Search over pressure for a target volume per atom in LiI (rock salt)

At which pressure does LiI (rock salt) attain a volume per atom of 25.4 Å³, within 0.2 Å³? The question was addressed by a series of PBE calculations in CP2K. Runs can be carried out at 0, 1, 2 and 3 GPa and at no other settings.

The search was started at 0 GPa, where a value of 27.7 Å³ was obtained. As the result is too high and pressure lowers the volume per atom, the search was moved accordingly. With 2 GPa, 25.4 Å³ was obtained. The target of 25.4 Å³ is thereby met within the tolerance, and the search was stopped.